Sought: a crystal among 10 crystals of space group P4/mmm with an elastic constant C44 of 112.8 GPa, to within 3.0 GPa. Calculations use PET-OMat-S in UPET, one candidate after another. Earlier calculations supply the volume per atom for all candidates, which are listed here.

```
candidate  volume per atom (Å³)
YCoGe5                   18.041
KGdIr2S6                 20.368
HfCdSeO2                 18.334
FeAgPd6                  15.266
FeCo6Ni7                 11.056
Fe2NiIr                  12.551
Ti2CuIr                  14.723
ScAgSe2                  21.527
NiRuGe2                  13.546
BaGa4Ag3                 22.845
```

Earlier results for crystals of space group P4/mmm show that those with a larger volume per atom mostly have a lower elastic constant C44, and this guides the choice.

The first calculation, for YCoGe5, gives 18.7 GPa.

Too low, so the search moves to a smaller volume per atom. FeCo6Ni7, at 11.056 Å³, gives 114.4 GPa.

This crystal is the one that was looked for, so the search ends here.